The aim is to determine at which strain along the line at right angles to a shortest lattice vector under uniaxial stress the band gap of BiSbTe3 (single layer) reaches 1.117 eV, within 0.004 eV. This is addressed with calculations at the HSE06@PBE level in GPAW 26.7.0. The crystal structures had been relaxed with PBEsol beforehand. Calculations are available only at -1.5, -0.75, 0, +0.75 and +1.5 %.

A first calculation at 0 % yields 1.184 eV. Since the result exceeds the target and the direction of the dependence is not yet known, a further run follows at +0.75 %. The result there is 1.157 eV. A straight line through the last two runs reaches the target at about +1.86 %. The nearest available setting lies at +1.5 %, where the result is 1.119 eV. The result meets the target of 1.117 eV within the tolerance, so the search stops after three runs.